### Finding the biaxial strain in the (110) plane that gives InAg (P4/mmm) the required volume per atom

Target: a volume per atom of 20.084 Å³ for InAg (P4/mmm), within 0.020 Å³. Setting varied: biaxial strain in the (110) plane. Method: PBEsol in VASP 6.6.1. For this question, the choice is limited to 0, +1, +2 and +3 %, since those are the only settings at which runs are possible.

A first calculation at 0 % returns 19.775 Å³.

The current value is too low, and stretching a crystal usually gives it more volume. This points to +1 % as the next setting. The run gives 19.910 Å³.

A linear estimate from the last two runs puts the target near +2.3 %. We run at +2 %, the closest available setting, and get 20.071 Å³.

This falls inside the tolerance, so no further runs are needed. In total the search took three runs.